Searching sheets that contain cadmium for a target electron affinity

The aim is to find, among 10 sheets that contain cadmium, a crystal whose electron affinity comes to 4.9 eV within 0.1 eV. The electron affinity of one candidate at a time is calculated with r2SCAN in GPAW. Structural relaxation was done in a separate, earlier step with PBEsol, and the values here were computed on the resulting structures. For each candidate, the band gap is already available from earlier calculations and is collected in the table that follows.

```
candidate   band gap (eV)
CaCdCl4               4.9
ZnCdCl4               4.9
TiCdBr3Cl3            2.0
CdS                   1.2
MgCdCl4               5.0
CdHgCl4               3.4
CdBi2S4               1.5
TiCdBr6               1.8
TiCdCl6               2.4
CdI2                  3.0
```

For sheets that contain cadmium, earlier results show that the band gap and the electron affinity mostly move in opposite directions, with a larger band gap usually meaning a smaller electron affinity. This pattern guided which candidates were tried.

For CdHgCl4, the first crystal tried, the result is 4.6 eV. The value falls short, so CdI2 is calculated next, as its band gap of 3.0 eV is smaller. This gives 3.6 eV. The result for CdI2 moved away from the target, against the rule of thumb, which shows that the band gap is not all that matters. The search continues from here. Being below the target, this calls for a smaller band gap. The next candidate is therefore CdBi2S4, whose band gap of 1.5 eV leads to 4.9 eV. This crystal is the one that was looked for, and the search stopped here.